# Substitution energy across chlorine-doped crystals: locating a wanted value

Our target is a substitution energy of 4.344 eV, with a tolerance of 0.200 eV, somewhere among 12 chlorine-doped crystals. We calculate the candidates one by one with PBEsol in VASP 6.6.1.

The following table gives the change in volume per atom for each candidate, as obtained in earlier calculations.

| candidate | crystal structure | defect | change in volume (%) |
|---|---|---|---|
| In2CdSe4 | P-42m | Cl-doped, cell of 28 atoms | 1.5 |
| Zn3CdTeS3 | P3m1 | Cl-doped, cell of 32 atoms | 0.3 |
| MgCdS2 | R3m | Cl-doped, cell of 28 atoms | 2.4 |
| Hf2TiN3 | Immm | Cl-doped, cell of 30 atoms | 3.1 |
| LiFeP | P4/nmm | Cl-doped, cell of 24 atoms | 0.0 |
| Cd3Te2Se | P3m1 | Cl-doped, cell of 36 atoms | 1.0 |
| MgCd2SeS2 | Cm | Cl-doped, −2.4% biaxial strain in the (11-20) plane, cell of 24 atoms | 1.8 |
| Zn2CdTeS2 | P3m1 | Cl-doped, cell of 36 atoms | 2.3 |
| CdSn2Te2Se | P3m1 | Cl-doped, cell of 24 atoms | 0.7 |
| Ti4TaAl2C3 | R3m | Cl-doped, cell of 40 atoms | 1.2 |
| MgZnO2 | P-6m2 | Cl-doped, cell of 32 atoms | 5.5 |
| Cd4Te3Se | Pmm2 | Cl-doped, cell of 32 atoms | 1.4 |

For chlorine-doped crystals, earlier results suggest that the substitution energy is mostly higher when the change in volume per atom is larger. The choice of candidates follows this trend.

For the first candidate, Cl-doped In2CdSe4, the calculation gives 0.253 eV. Too low, so we choose a larger change in volume per atom. The next candidate is Cl-doped MgZnO2 (5.5 %), which gives 4.279 eV. This crystal therefore meets the target of 4.344 eV, and the search is complete after two runs.